**Elastic constant C33 across crystals that contain magnesium: search for a target value**

Among 11 crystals that contain magnesium, we look for one whose elastic constant C33 equals 85.4 GPa, within 5.0 GPa, calculating one candidate after another with PBE in GPAW 26.7.0.

The table below collects the mean nearest-neighbour distance of the candidates from earlier calculations.

```
candidate,mean nearest-neighbour distance (Å)
MgCd3Se4 (P3m1),2.65
MgCd3S4 (P3m1),2.52
MgZnSe2 (P3m1),2.52
MgCd3 (P-6m2),3.06
Mg2CdPI2Cl (P4/mmm),2.84
MgCd3Te4 (P3m1),2.84
Mg3ZnO4 (P3m1),1.99
MgSnN2 (P3m1),2.06
MgZnF4 (P-42_1m),2.03
MgCdS2 (R3m),2.49
MgZn2SeS2 (P3m1),2.39
```

Earlier results for crystals that contain magnesium show that those with a larger mean nearest-neighbour distance mostly have a lower elastic constant C33. This guides the choice of the next candidate.

For the first candidate, Mg3ZnO4, the calculation yields an elastic constant C33 of 197.1 GPa. This is too high, so the next candidate has a larger mean nearest-neighbour distance: Mg2CdPI2Cl, at 2.84 Å. It gives 74.6 GPa. This is too low, so the next candidate has a smaller mean nearest-neighbour distance: MgCd3S4, at 2.52 Å. It gives 87.1 GPa. The search therefore ends with this crystal as the one sought.